The aim was to find the pressure at which the lattice parameter c of Ba2HfO4 (I4/mmm) reached 13.4705 Å, within 0.0200 Å. This was done with MACE-MPA-0 calculations in MACE 0.3.16. Only the settings 0, 4, 8 and 12 GPa were available for the runs.

At 0 GPa, the first run gave 13.6017 Å.

The result up to this point had been too high. As pressure usually shortens the lattice parameters, 4 GPa lay on the side that should correct this, and it gave 13.4570 Å. At 4 GPa the result, 13.4570 Å, met the target, so no further runs were needed beyond these two runs.